# A target maximum atomic spin moment: choosing among crystals of space group F-43m

Suppose we need a maximum atomic spin moment of 3.13 μB, within 0.10 μB, and have 11 crystals of space group F-43m to choose from. Using PBEsol in Quantum ESPRESSO 7.5, we calculate the maximum atomic spin moment of one candidate after another. Earlier calculations give the mean nearest-neighbour distance of each candidate:

\begin{tabular}{lr}
\hline
candidate & mean nearest-neighbour distance (Å) \\
\hline
ZnCr4FeS8 & 2.312 \\
BaSrNiWO6 & 2.114 \\
MnCoAgGe & 2.597 \\
FeNi2Rh & 2.479 \\
InFeAgPd & 2.743 \\
Al4CdCuO8 & 1.939 \\
Mn2CoSi & 2.402 \\
Cr4CdFeS8 & 2.347 \\
FeCoNi2 & 2.403 \\
BaSrZrVO6 & 2.124 \\
CsRbKCrF6 & 2.220 \\
\hline
\end{tabular}

Earlier results for crystals of space group F-43m show that those with a larger mean nearest-neighbour distance mostly have a larger maximum atomic spin moment. We use this to guide the choice.

First comes ZnCr4FeS8: 2.97 μB. Too low. We pick a crystal with a larger mean nearest-neighbour distance, Cr4CdFeS8 (2.347 Å), and get 3.10 μB. This crystal meets the target within the tolerance, and the search ends after two runs.